Target: a Fermi velocity of 3.727 ×10⁵ m/s ± 0.200 ×10⁵ m/s, among 12 crystals with the Heusler structure. Each Fermi velocity is calculated individually with PBE in PySCF 2.15.1. Before these calculations, all structures had been relaxed with PBEsol.

The mean atomic mass is available for each candidate beforehand:

| candidate | mean atomic mass (u) |
|---|---|
| TbZn2Ga | 89.85 |
| TbGaCd2 | 113.37 |
| FePd2Pt | 115.94 |
| TmInAg2 | 124.87 |
| Al2CoCu | 44.11 |
| Al2CoAu | 77.47 |
| TiTaFe2 | 85.13 |
| TbGaAg2 | 111.10 |
| Al2CoAg | 55.19 |
| TaNbMo2 | 116.44 |
| TaFe2W | 119.12 |
| TmInAu2 | 169.42 |

Previous results for crystals with the Heusler structure show mean atomic mass and Fermi velocity moving in opposite directions in most cases, with a higher mean atomic mass usually paired with a lower Fermi velocity. This guides the selection.

For Al2CoAg, the first candidate, the calculated Fermi velocity is 5.278 ×10⁵ m/s. Since the value is too high, we choose Al2CoAu, whose mean atomic mass is higher at 77.47 u. The result is 5.075 ×10⁵ m/s. That is too high, so a crystal with a higher mean atomic mass comes next: TbZn2Ga, with a mean atomic mass of 89.85 u. It gives 2.623 ×10⁵ m/s. The last two results, on a straight line, reach the target at a mean atomic mass of about 84.28 u. We take TiTaFe2 (85.13 u), the nearest remaining, and get 3.677 ×10⁵ m/s. This crystal matches the target of 3.727 ×10⁵ m/s, and the search ends after four runs.